**Finding the thickness of a hydrogen-capped film with (001) faces that gives SiGe2 (Cmcm) a chosen band gap**

This example asks at which thickness of a hydrogen-capped film with (001) faces the band gap of SiGe2 (Cmcm) equals 0.806 eV, to within 0.030 eV. We answer it by calculations in GPAW with PBE. Calculations are available only at the following settings: 6.6, 9.9, 13.1 and 16.4 Å.

We start at 16.4 Å and obtain 0.279 eV. Since the first run already sat at one end of the range of settings and its value was too low, the remaining candidates all lie on one side of it. Of these, 13.1 Å comes next, and it gives 0.362 eV. Since the last step helped but did not go far enough, the next run is at 6.6 Å. It gives 0.798 eV. This lies close enough to the target, and we stop here.